Of 15 films that contain aluminium, one was sought with an ionisation energy of 5.70 eV, within 0.10 eV. The ionisation energy was calculated candidate by candidate, using RPBE in SIESTA. Structures used here came from an earlier relaxation with PBEsol. For each candidate the band gap had been calculated before. The table gives these values.

| candidate | crystal structure | film | band gap (eV) |
|---|---|---|---|
| Al5AsP2N2(11-20) | R3m | 7.1 Å | 1.4 |
| Y2AlInN4(11-20) | P3m1 | 9.0 Å | 1.2 |
| AlGa2SbAs2(100) | Imm2 | 8.3 Å | 0.8 |
| LiAlO2(001) | P4_12_12 | 11.0 Å | 4.0 |
| AlInO3(010) | Cc | 6.1 Å | 2.2 |
| Sc2AlN3(010) | C2/c | 13.9 Å | 0.5 |
| Al3As2P(100) | I-4m2 | 9.9 Å | 0.8 |
| Al2GaN3(100) | Cmc2_1 | 9.4 Å | 2.8 |
| Li2AlAuAs2(11-20) | R3m | 8.5 Å | 0.7 |
| AlInSbP(11-20) | R3m | 8.4 Å | 1.0 |
| Al2O3(10-11) | R-3c | 3.9 Å | 3.5 |
| AlGa3In2As6(10-10) | P31m | 18.4 Å | 1.0 |
| AlIn2AsP2(11-20) | P3m1 | 4.1 Å | 2.0 |
| Al4SiO8(001) | C2/m | 7.4 Å | 2.5 |
| AlIn2Cu3O6(100) | C2/m | 15.2 Å | 0.5 |

The next candidate was chosen using earlier results for films that contain aluminium, in which a larger band gap mostly came with a higher ionisation energy. Started with Al5AsP2N2(11-20), which gave 5.02 eV. Result too low. Moved to a larger band gap with AlIn2AsP2(11-20) (2.0 eV): 5.34 eV. A straight line through the last two results put the target at a band gap of about 2.7 eV. Of those left, Al2GaN3(100) came nearest (2.8 eV) and gave 5.70 eV. That matched the target of 5.70 eV within the tolerance, and the search among crystals stopped here.